Among films with (010) faces, a crystal with the wanted work function

The question for this entry: which of 13 films with (010) faces has a work function of 4.823 eV, within 0.050 eV? We calculate the work function with LDA in GPAW, one candidate at a time. The following table collects the mean nearest-neighbour distance of the candidates from earlier calculations.

```json
[
  {"candidate": "Ni2SiGe(010)", "crystal structure": "P2_1/m", "film": "10.1 Å", "mean nearest-neighbour distance (Å)": 2.250},
  {"candidate": "TiTaAl4(010)", "crystal structure": "Amm2", "film": "5.8 Å", "mean nearest-neighbour distance (Å)": 2.712},
  {"candidate": "WMo2(010)", "crystal structure": "Cmmm", "film": "13.2 Å", "mean nearest-neighbour distance (Å)": 2.643},
  {"candidate": "WMoC2S2(010)", "crystal structure": "Cm", "film": "5.6 Å", "mean nearest-neighbour distance (Å)": 1.891},
  {"candidate": "NiPdSiGe(010)", "crystal structure": "Pmn2_1", "film": "11.1 Å", "mean nearest-neighbour distance (Å)": 2.336},
  {"candidate": "Na3Pb2(010)", "crystal structure": "Cmmm", "film": "7.9 Å", "mean nearest-neighbour distance (Å)": 3.228},
  {"candidate": "TiTaSi2(010)", "crystal structure": "Cmmm", "film": "11.1 Å", "mean nearest-neighbour distance (Å)": 2.550},
  {"candidate": "Si4GeC(010)", "crystal structure": "Imm2", "film": "7.3 Å", "mean nearest-neighbour distance (Å)": 2.126},
  {"candidate": "AuSe(010)", "crystal structure": "C2/m", "film": "3.7 Å", "mean nearest-neighbour distance (Å)": 2.417},
  {"candidate": "Pt3Se4S2(010)", "crystal structure": "Cm", "film": "7.4 Å", "mean nearest-neighbour distance (Å)": 2.359},
  {"candidate": "HfTiGe2(010)", "crystal structure": "Amm2", "film": "7.5 Å", "mean nearest-neighbour distance (Å)": 2.642},
  {"candidate": "TiNbO4(010)", "crystal structure": "Cmmm", "film": "13.4 Å", "mean nearest-neighbour distance (Å)": 1.927},
  {"candidate": "W3Si4Ge2(010)", "crystal structure": "C2/m", "film": "4.6 Å", "mean nearest-neighbour distance (Å)": 2.524}
]
```

For films with (010) faces, earlier results show a work function that is mostly smaller where the mean nearest-neighbour distance is larger. We let this guide which candidate to try.

1. For Na3Pb2(010), the first candidate, the work function is 3.308 eV.
2. Since we fell short, we look for a smaller mean nearest-neighbour distance. Pt3Se4S2(010), at 2.359 Å, gives 5.311 eV.
3. Drawing a straight line through the last two points, we expect the target near a mean nearest-neighbour distance of 2.571 Å. So we take TiTaSi2(010) (2.550 Å) and get 4.176 eV.
4. From the two latest results, a straight line gives a mean nearest-neighbour distance of roughly 2.441 Å. Among those left, AuSe(010) is nearest with 2.417 Å, and its result is 4.429 eV.

Closing this search with no result. The mean nearest-neighbour distance we need lies between 2.359 Å and 2.417 Å, judging from the results and from the rule we used to choose candidates. There is no candidate left untried in that range. Our best result was 4.429 eV, obtained for AuSe(010).